Which pressure puts the maximum atomic spin moment of NbFeSn2O6 (P4/mmm) at 3.046 μB, within 0.030 μB? Calculations with WC in SIESTA settle it. Runs are only available at 0, 1.5, 3 and 6 GPa.

I started at 0 GPa and got 3.179 μB.
The value from the first run, at the edge of the available settings, is too high. That leaves one direction only, and 1.5 GPa gives 3.038 μB.
Close enough to 3.046 μB, so that ends the search after two runs.